# Progress on adjusting pressure to bring the electronic permittivity of ScAl3N4 (Pm-3m) to a target value

At which pressure does ScAl3N4 (Pm-3m) reach an electronic permittivity of 6.526, within 0.007? We settle this with PW91 calculations done in VASP. We can run the calculation at 0, 4, 8 and 12 GPa, but not at settings between these values.

The first run, at 0 GPa, gives 6.579. The first run already used the setting at the end of the range, and its value came out too high. Only settings on one side remain, so the next run used 8 GPa, which gave 6.481. Drawing a straight line through the last two results puts the target at roughly 4.3 GPa. The next run was therefore at 4 GPa, the nearest available setting, and gives 6.525. This lies close enough to the target value of 6.526, so no further runs are needed.